We determine, with r2SCAN calculations in VASP, the biaxial strain in the (100) plane that brings the strain normal to the plane of GaInAsP (Pm) to 1.516 % within 0.200 %. Calculations are available only at -3, -1.5, +1.5 and +3 %.

At +3 %, the first run yields -1.483 %.

Given that a crystal that is stretched in a plane usually gets thinner across it and that the present value is too low, the next run uses -1.5 %. Its result is 0.792 %.

The last two runs, joined by a straight line, point to about -2.9 %. At -3 %, the nearest available setting, the result is 1.627 %.

The target value 1.516 % is reached within the tolerance, which ends the search.